The aim is to find the pressure at which the volume per atom of InAgPBr (P2/m) reaches 20.72 Å³, within 0.09 Å³. This is determined by calculations with PBEsol in the unnamed code. Of all conceivable settings, runs are possible only at 0, 1.5, 3 and 6 GPa.

Starting at 1.5 GPa gave 21.20 Å³.

It is known that pressure lowers the volume per atom. Because the current value is too high, 3 GPa was chosen next, and it yielded 20.76 Å³.

The required value of 20.72 Å³ is reproduced within the tolerance. No further settings were tried.